# Determination of the share of Si replaced by Ge at which Si3SnO8 (Pmmm) attains a target volume per atom

We searched for the share of Si replaced by Ge that brought the volume per atom of Si3SnO8 (Pmmm) to 9.739 Å³, within 0.070 Å³, using PBE calculations performed with CP2K. The grid of settings comprised 0, 33.3, 66.7 and 100 % only.

Starting at 100 %, we obtained 10.637 Å³.

The starting run was made at the end of the available range, and its value was too high. Only settings on one side were left, and 66.7 % was tried next. It gave 10.183 Å³.

A straight line through the last two runs reached the target at about 34 %. The nearest available setting was 33.3 %, which gave 9.710 Å³.

This agreed with the target of 9.739 Å³ within the tolerance, and no more runs were needed after three runs.

All runs described above are listed in the table below in the order in which they were performed.

| share replaced (%) | volume per atom (Å³) |
|---|---|
| 100 | 10.637 |
| 66.7 | 10.183 |
| 33.3 | 9.710 |